## Identification of a crystal with a given longitudinal speed of sound among crystals that contain niobium

Among 11 crystals that contain niobium, one is sought whose longitudinal speed of sound equals 3.9 km/s to within 0.1 km/s. Candidates are calculated in turn with SevenNet-0, using SevenNet 0.13.0. For each of the candidates, the mean nearest-neighbour distance is already known from previous calculations and is shown below.

| candidate | structure | mean nearest-neighbour distance (Å) |
|---|---|---|
| Nb6PC5 | P-31m | 2.2609 |
| Ti2Ta2NbRu5 | P4/mmm | 2.7090 |
| Zr3Nb3Hg2 | P321 | 2.7807 |
| HfTi2NbO8 | Pmmm | 2.0079 |
| Ta2Nb3C2N3 | Amm2 | 2.2496 |
| TaNb5N6 | P-6m2 | 2.2176 |
| ZrHfNbN3 | P3m1 | 2.2364 |
| Li2Ta3NbAg2O12 | R3 | 2.0022 |
| ZrTi2NbN4 | P4/mmm | 2.1684 |
| ZrNb3N4 | P-6m2 | 2.2307 |
| TaNbCo6 | P4/mmm | 2.5724 |

The choice follows a trend seen in earlier results for crystals that contain niobium, in which a larger mean nearest-neighbour distance mostly goes with a lower longitudinal speed of sound. Starting with HfTi2NbO8, one obtains a longitudinal speed of sound of 7.3 km/s. A larger mean nearest-neighbour distance is called for, as the last value was too high. For Ti2Ta2NbRu5, with a mean nearest-neighbour distance of 2.7090 Å, the calculation gives 4.9 km/s. Since the value is too high, Zr3Nb3Hg2 is calculated next, its mean nearest-neighbour distance (2.7807 Å) being larger. The result is 3.9 km/s. The search thus ends with this crystal, whose value matches the target of 3.9 km/s within the tolerance.